The task is to find which of 11 films with (100) faces that contain phosphorus has an ionisation energy of 5.429 eV, within 0.050 eV. The ionisation energy is calculated for one candidate at a time, with PBEsol in Quantum ESPRESSO. The following table gives the band gap of every candidate, as found in earlier calculations.

| candidate | crystal structure | film | band gap (eV) |
|---|---|---|---|
| Al2Ga2P2NCl3(100) | – | 10 Å, N at the surface | 2.11 |
| AlIn4SbP4(100) | I-4 | 9.3 Å | 0.88 |
| Al2Ga2AsP2Cl3(100) | – | 10 Å, As at the surface | 1.30 |
| Al3AsP2(100) | – | 8 Å, As at the surface | 1.21 |
| Si2Ge2PN3O2(100) | – | 10 Å, P at the surface | 1.92 |
| Ga2PN(100) | Pmn2_1 | 5.2 Å | 1.52 |
| Al2Ga2In2As3P3(100) | – | 8 Å, P at the surface | 1.01 |
| Al5As4P(100) | Imm2 | 8.0 Å | 1.14 |
| Ba2Sr2P2O(100) | I4/mmm | 4.8 Å | 0.75 |
| GaAlP2(100) | Pmn2_1 | 3.8 Å | 2.04 |
| Ga3AsP2(100) | Imm2 | 5.8 Å | 0.26 |

Earlier results for films with (100) faces that contain phosphorus show that those with a larger band gap mostly have a higher ionisation energy, and we use this to guide the choice of the next candidate.

The first candidate is Al3AsP2(100), whose ionisation energy comes out at 5.653 eV. That is too high, so the next candidate should have a smaller band gap: Al5As4P(100), with 1.14 eV, which gives 5.457 eV. This is the crystal we were looking for, so the search ends here after two runs.